## Setting the maximum zone-centre phonon frequency without LO shift of Ni (hcp) by biaxial strain in the (11-20) plane

Task: find the biaxial strain in the (11-20) plane at which the maximum zone-centre phonon frequency without LO shift of Ni (hcp) reaches 325 cm⁻¹, within 1 cm⁻¹. Calculations use PBEsol in VASP. The calculations cover -2.4, -1.6, -0.8 and 0 %. No other settings are available.

We begin at 0 % and get 306 cm⁻¹.

Run one was made at an extreme setting and came out too low. That leaves settings on one side only. −0.8 % is next, with a result of 316 cm⁻¹.

The last two points, joined by a straight line, hit the target near −1.52 %. Next run: −1.6 %. Result: 324 cm⁻¹.

The target was 325 cm⁻¹. This result is within the tolerance, so the search stops.

The table gives every run described above, in order of execution.

\begin{tabular}{lr}
\hline
strain (\%) & max. phonon at Γ, no LO shift (cm⁻¹) \\
\hline
0 & 306 \\
-0.8 & 316 \\
-1.6 & 324 \\
\hline
\end{tabular}